Which of these 11 crystals that contain silicon has an effective hole mass of 0.891 mₑ, within 0.070 mₑ? We find out by running PBE in GPAW on one candidate at a time. Before these calculations, we relax the crystal structures with a different method, PBEsol. We know the band gap of every candidate from earlier calculations. The table shows them.

| candidate | band gap (eV) |
|---|---|
| Hf2TiSiO8 (Imm2) | 2.3 |
| CaSi6N8 (Imm2) | 3.2 |
| Li4SiO4 (Cmcm) | 5.5 |
| Si6Ge5Sn (P31m) | 0.3 |
| Si4GeC5 (I-4) | 1.5 |
| Si4GeSn (P-1) | 0.5 |
| HfSi5N8 (Pm) | 3.0 |
| ZnSiAs2 (I-42d) | 1.2 |
| ZnSiP2 (I-42d) | 1.3 |
| ZnCdSiO4 (Imma) | 1.6 |
| ZrHfSi2O8 (I-4) | 4.4 |

For crystals that contain silicon, earlier results tell us something useful: when the band gap is larger, the effective hole mass is mostly larger too. So we let the band gap steer the search.

We try Hf2TiSiO8 first and find 1.822 mₑ.

That lands too high. We choose Si4GeSn, which has a smaller band gap of 0.5 eV, and get 0.165 mₑ.

If we draw a straight line through the last two points, the target sits near a band gap of 1.3 eV. The closest remaining candidate is ZnSiP2, at 1.3 eV, and it gives 0.270 mₑ.

The result is below the target, so we go for a larger band gap. With ZnCdSiO4, at 1.6 eV, we get 1.046 mₑ.

Since we're above the target, we try Si4GeC5, with its smaller band gap of 1.5 eV. It gives 0.471 mₑ.

We stop the search at this point. Every result so far, read together with the search rule, points to a band gap from 1.5 eV to 1.6 eV. None of the remaining candidates sits in that interval. Of everything we computed, ZnCdSiO4 comes closest with 1.046 mₑ.